For Ba2LaNbO6 (C2/m), the strain along [010] under uniaxial stress is adjusted until the maximum zone-centre phonon frequency without LO shift comes to 766.64 cm⁻¹, within 0.40 cm⁻¹. The maximum zone-centre phonon frequency without LO shift is calculated with r2SCAN in the unnamed plane-wave code. Runs are available only at -1, 0, +1 and +2 %.

At 0 %, the first run gives 763.34 cm⁻¹.

This is too low. One run does not show which way to go, so a second run is made at -1 %. It gives 766.63 cm⁻¹.

The target of 766.64 cm⁻¹ is reached within the tolerance. The search ends here after two runs.